Problem: at which pressure does the mean nearest-neighbour distance of Rb2Sn2H5Br (P4/mmm) reach 2.423 Å, to within 0.004 Å? This is answered by calculations with PBE in CP2K 2026.2. Only 0, 1, 2, 3 and 4 GPa may be used as settings for the runs.

Starting at 0 GPa, the calculation gives 2.463 Å. So far the result is too high, and pressure usually brings the atoms closer together. This points to 1 GPa, where we obtain 2.445 Å.

A linear estimate from the last two runs puts the target near 2.2 GPa. We take the closest setting, 2 GPa, and obtain 2.424 Å. This is within the tolerance of the target, so the search ends here.

All the runs mentioned so far are given in the table below, in the order of calculation.

| pressure (GPa) | mean nearest-neighbour distance (Å) |
|---|---|
| 0 | 2.463 |
| 1 | 2.445 |
| 2 | 2.424 |